Screening crystals that contain indium by band gap

Goal: a band gap of 1.133 eV, to within 0.040 eV. The candidates are 10 crystals that contain indium. LDA calculations in SIESTA are run for one at a time. Each crystal structure was first relaxed with PBE, then used in these calculations. For every candidate, the mean atomic mass is known in advance:

| candidate | structure | mean atomic mass (u) |
|---|---|---|
| In2CdO4 | spinel | 58.0 |
| ZnInCuSb2 | Pmmm | 97.5 |
| AlIn3O6 | Cm | 46.7 |
| AlGaIn2O6 | Cm | 42.2 |
| AlGaInSbAs2 | Pmn2_1 | 80.5 |
| In2Ag | I4/mcm | 112.5 |
| Al2In2SbAs3 | Fmm2 | 78.8 |
| YSc2In2N5 | Cm | 47.8 |
| In8Te3Se2S3 | P4mm | 97.2 |
| In5Sb2As3 | Imm2 | 104.2 |

Earlier results for crystals that contain indium show a trend. Those with a higher mean atomic mass mostly have a smaller band gap. This guides the choice.

For AlIn3O6, the first candidate, the calculation gives 0.842 eV. That is too low. So a crystal with a lower mean atomic mass comes next: AlGaIn2O6, whose mean atomic mass is 42.2 u. It gives 1.159 eV. Close enough. This is the crystal with a result near 1.133 eV, and no more candidates are needed.